Task: find the biaxial strain in the (001) plane at which the strain normal to the plane of ScInSiGeO7 (P1) reaches -0.986 %, within 0.100 %. Each run calculates the strain normal to the plane with PBE in VASP. Only the settings -1, -0.5, +0.5 and +1 % are available for runs.

The first run, at -0.5 %, gives 0.511 %. With the value too high, the search moves toward +0.5 % because a crystal that is stretched in a plane usually gets thinner across it. That run gives -0.504 %. A straight line through the last two runs reaches the target at about +0.97 %. The nearest available setting, +1 %, gives -0.996 %. This is within the tolerance, so the search ends.